We're looking among 13 crystals that contain selenium for one with a band gap of 0.65 eV, to within 0.07 eV. We work through them one by one, using PBEsol+D3(BJ) in GPAW.

The table below collects the mean nearest-neighbour distance of the candidates, as found in earlier calculations.

```
candidate           mean nearest-neighbour distance (Å)
AlAgSe2 (I-42d)                                  2.4330
Cd4Se3S (P-43m)                                  2.5434
ZnCdSe2 (P3m1)                                   2.4648
CdCu2GeSe4 (I-42m)                               2.3960
CdSnSe2 (P4/mmm)                                 2.8506
Cd4SeS3 (P-43m)                                  2.5121
ZnCdSeS (Pmm2)                                   2.3932
Hg4TeSe3 (P3m1)                                  2.6540
Zn4TeSe3 (P3m1)                                  2.4350
BeCdSeS (P3m1)                                   2.2606
Zn2SeS (P-4m2)                                   2.3348
Zn4SeS3 (P-43m)                                  2.3178
Hg4SeS3 (P-43m)                                  2.5450
```

Looking at earlier results for crystals that contain selenium, we see that a larger mean nearest-neighbour distance usually comes with a smaller band gap. That tells us where to look. The first candidate is Zn2SeS, which gives 1.67 eV. Too high. Next is Hg4SeS3, whose mean nearest-neighbour distance is larger at 2.5450 Å, and it gives 0.00 eV. From a straight line through the last two results, the target sits at about 2.4632 Å in mean nearest-neighbour distance. Nearest of the remaining candidates is ZnCdSe2 (2.4648 Å), which gives 0.73 eV. A straight line through the last two results puts the target at a mean nearest-neighbour distance of about 2.4736 Å. The closest remaining candidate is Cd4SeS3, at 2.5121 Å, and it gives 0.89 eV. So Cd4SeS3 took us further from the target, even though mean nearest-neighbour distance said otherwise. Mean nearest-neighbour distance is only a rough guide, and the search continues. Since the result is above the target, we pick Cd4Se3S with its larger mean nearest-neighbour distance of 2.5434 Å. That gives 0.64 eV. That's within the tolerance of the target, so we have found our crystal.